For TaCu3Se4 (P-43m), the share of Se replaced by S is changed until the density comes to 6.48 g/cm³, within 0.07 g/cm³. Method: PBEsol. Program: VASP. Runs are available only at 0, 25, 50, 75 and 100 %.

Starting at 25 % gives 6.19 g/cm³.

That is too low. One run does not show which way to go. A second run is made at 75 %. It gives 5.53 g/cm³.

A straight line through the last two runs reaches the target at about 3 %. The nearest setting available is 0 %. It gives 6.49 g/cm³.

This is within the tolerance. The search ends.

The table below gives every run described above, in order.

```
share replaced (%)  density (g/cm³)
25                             6.19
75                             5.53
0                              6.49
```